**Which share of Ga replaced by In gives AlGa3As2P2 (Pm) the wanted mean nearest-neighbour distance**

Runs with PBE in VASP 6.6.1 determine at which share of Ga replaced by In the mean nearest-neighbour distance of AlGa3As2P2 (Pm) equals 2.47 Å, within 0.01 Å. For this question, the workflow performs runs at 0, 33.3, 66.7 and 100 % and at no intermediate setting.

A first run at 100 % returns 2.51 Å. Because the first run already sits at an extreme setting and its value is too high, the search can only move in one direction. The next run takes 33.3 % and yields 2.45 Å. A straight line through the last two runs reaches the target at about 56 %. The nearest available setting is 66.7 %, which gives 2.47 Å. The result matches the target of 2.47 Å within the tolerance, and the search stops after three runs.